To find the thickness of a film with (100) faces at which TiSi (Pnma) has a mean nearest-neighbour distance of 2.4518 Å (within 0.0010 Å), I ran a series of r2SCAN calculations in the unnamed code. No settings other than 6.5, 9.8, 13.1 and 16.3 Å can be used for the runs.

At 6.5 Å, the calculation gives 2.4355 Å.

An extreme setting was used first, and the value it produced is too low. The remaining options are all on one side, so the next run is at 13.1 Å, with the result 2.4567 Å.

The results at 6.5 Å and 13.1 Å are on either side of the target. A run at 9.8 Å, in between, gave 2.4511 Å.

With the result inside the tolerance, the search stops at this point.

The table that follows lists each of the runs described above, in the order in which they were carried out.

<table>
<tr><th>thickness (Å)</th><th>mean nearest-neighbour distance (Å)</th></tr>
<tr><td>6.5</td><td>2.4355</td></tr>
<tr><td>13.1</td><td>2.4567</td></tr>
<tr><td>9.8</td><td>2.4511</td></tr>
</table>